## Selecting among crystals with the zinc-blende structure by volume per atom

Using vdW-DF-cx in SIESTA 5.4.2, we calculate the volume per atom of 14 crystals with the zinc-blende structure one by one until a value of 5.487 Å³, within 0.800 Å³, is found.

For each candidate, the mean atomic mass is available in advance, as listed below.

| candidate | mean atomic mass (u) |
|---|---|
| AgBr | 93.89 |
| GaAs | 72.32 |
| GaGe | 71.18 |
| ZnO | 40.69 |
| BN | 12.41 |
| GePb | 139.91 |
| CdTe | 120.00 |
| GaBi | 139.35 |
| TiGe | 60.25 |
| GaN | 41.87 |
| TaGe | 126.79 |
| GeSn | 95.67 |
| GaS | 50.89 |
| CuBr | 71.72 |

Among crystals with the zinc-blende structure, a higher mean atomic mass mostly goes with a larger volume per atom, according to earlier results. The search uses this trend. As the first candidate, CuBr has a volume per atom of 22.747 Å³. The value is too high. We therefore turn to BN, whose mean atomic mass is lower at 12.41 u, and obtain 5.973 Å³. The search is thus complete after two runs, with this crystal as the result.